For TiN (rock salt), we look for the share of Ti replaced by V at which the Debye temperature comes to 727.21 K, allowing 20.00 K either way. We use SevenNet-l3i5 in SevenNet 0.13.0 for each calculation. One practical point before we go on: calculations can be done only at 0, 25, 50, 75 and 100 %.

The first run, at 50 %, gives 616.12 K.

This value is below the target. With only one run, we cannot yet tell which direction helps, so we try 0 % next and get 800.11 K.

A straight line through the last two runs reaches the target at about 20 %. The nearest setting available is 25 %, and it gives 719.80 K.

This result is within the tolerance, and we are done after three runs.